**Finding the pressure at which WMoO6 (P4mm) reaches a target lattice parameter c**

For WMoO6 (P4mm), the aim is to find the pressure at which the lattice parameter c comes to 3.9486 Å, within 0.0070 Å, using PBE calculations in GPAW. Only the settings 0, 1.5, 3 and 6 GPa were available for the runs.

First, 1.5 GPa is tried, giving 4.0395 Å.

It is known that pressure usually shortens the lattice parameters. With the present value too high, the next run therefore uses 3 GPa, which yields 4.0043 Å.

Linear estimation from the last two runs gives about 5.4 GPa. Of the available settings, 6 GPa lies nearest, and it yields 3.9524 Å.

The tolerance is satisfied at this point, which concludes the search.

All of the runs described so far are summarised below, in the sequence in which they were performed.

```
pressure (GPa)   c (Å)
1.5             4.0395
3               4.0043
6               3.9524
```